The aim is to find, among 10 crystals that contain zinc, one whose minimum direct gap comes to 4.4 eV, within 0.1 eV. I ran PBE+rVV10L in VASP 6.6.1 for one candidate at a time. All structures come from an earlier relaxation with PBE, and I used them as they were. The mean atomic mass of each candidate was already known. I list it below.

| candidate | structure | mean atomic mass (u) |
|---|---|---|
| ZnCdTe2 | R3m | 108.2 |
| Zn6SeS5 | P3m1 | 52.6 |
| Zn2CdS3 | I-4m2 | 56.6 |
| ZnHgF4 | I4_1/amd | 57.0 |
| ZrZnCu2S4 | I-4 | 51.5 |
| ZnAl2S4 | spinel | 35.4 |
| MgZnF4 | I4_1/amd | 27.6 |
| CaZnF4 | I4_1/amd | 30.2 |
| ZnCd2Te3 | I-4m2 | 112.2 |
| ZnCdPt2F12 | P-1 | 49.7 |

For crystals that contain zinc, the earlier data suggest a pattern: the mean atomic mass and the minimum direct gap mostly move in opposite directions. So when I needed a smaller minimum direct gap, I looked at candidates with a higher mean atomic mass.

1. The first candidate was ZnCdTe2. Its minimum direct gap came out as 0.6 eV.
2. The result was below the target, so the next run was CaZnF4, with its lower mean atomic mass of 30.2 u. It gave 4.4 eV.

Since this result is within the tolerance, I stopped here. This is the crystal the search was for.